Which of 10 crystals of space group Amm2 has a formation energy of -0.54 eV/atom, within 0.05 eV/atom? The formation energy is calculated for one candidate at a time with PBEsol in VASP. For each candidate, the table gives the known mean atomic mass.

```
candidate     mean atomic mass (u)
Co7Cu3                       60.32
TiIrSi4                      58.74
Zr2HfTiS8                    55.44
Hg4Te2SeS                   146.07
YSc2Al3N6                    28.65
B4PN3                        14.53
Fe2Ni3IrB6                   45.40
Ba2TiSnO6                    53.72
Sr3Ca3Zn2Au2                 90.78
Li4Mn4As3P                   41.94
```

Since earlier results for crystals of space group Amm2 show a higher formation energy mostly where the mean atomic mass is higher, the candidates are chosen with this in mind.

Starting with Fe2Ni3IrB6, the calculation gives -0.32 eV/atom.

Too high. Moving to a lower mean atomic mass, the next choice is Li4Mn4As3P (41.94 u), which yields -0.52 eV/atom.

The target of -0.54 eV/atom is met within the tolerance by this crystal, and no further candidates are needed.